# Target volume per atom of Al2AsP (P3m1) by varying the biaxial strain in the (0001) plane

Using Quantum ESPRESSO 7.5 and PBEsol+D3(BJ), we sought the biaxial strain in the (0001) plane at which the volume per atom of Al2AsP (P3m1) comes to 21.25 Å³, with a tolerance of 0.07 Å³. The possible settings are 0, +1.2, +2.4 and +3.6 %, and no others.

At 0 %, the starting value is 21.08 Å³. So far the result is too low, and stretching a crystal usually gives it more volume. The search therefore moves to +1.2 %, with 21.45 Å³. No available setting reaches 21.25 Å³ within tolerance. It lies between the results for the neighbours 0 % and +1.2 %, of which 0 % is closer, with 21.08 Å³. A straight line between them gives about +0.6 %.